Using the unnamed code at the PBE0 level, we calculate the ionisation energy of 9 films that contain oxygen one at a time until a value of 7.024 eV, within 0.100 eV, is found. All structures had been optimised with PBE before the present calculations.

The table below gives the band gap of each candidate, taken from previous calculations.

\begin{tabular}{lrrr}
\hline
candidate & crystal structure & film & band gap (eV) \\
\hline
Mg2CdO3(10-10) & P-3m1 & 10.8 Å & 1.45 \\
Sr2TiSnO6(100) & I4/m & 8.5 Å & 4.59 \\
FeSiO3(001) & C2/c & 5.0 Å & 2.61 \\
MgTiO3(11-20) & R-3 & 10.2 Å & 5.27 \\
ScAl2InO6(010) & P2\_1/c & 10.3 Å & 3.97 \\
ZrTi3O8(100) & Cmmm & 9.9 Å & 3.73 \\
ScPO4(100) & I-4 & 14.3 Å & 5.13 \\
SrCaTi2O6(100) & I-42m & 10.9 Å & 4.85 \\
ZnCd3O4(010) & C2/m & 4.9 Å & 1.66 \\
\hline
\end{tabular}

The choice of candidates is guided by the observation, from earlier results for films that contain oxygen, that a larger band gap tends to coincide with a higher ionisation energy.

ZrTi3O8(100) is calculated first and gives 8.828 eV.

As this exceeds the target, a crystal with a smaller band gap is chosen next: ZnCd3O4(010), with 1.66 eV, which gives 5.833 eV.

Joining the two most recent results with a straight line indicates a band gap of roughly 2.48 eV. FeSiO3(001), at 2.61 eV, is the closest remaining choice and returns 6.537 eV.

On the basis of the results obtained and the rule guiding the search, the sought crystal is expected to have a band gap between 2.61 eV and 3.73 eV. None of the remaining untested candidates falls within this interval, and the search therefore ends without a match after three runs. The closest result was obtained for FeSiO3(001), at 6.537 eV.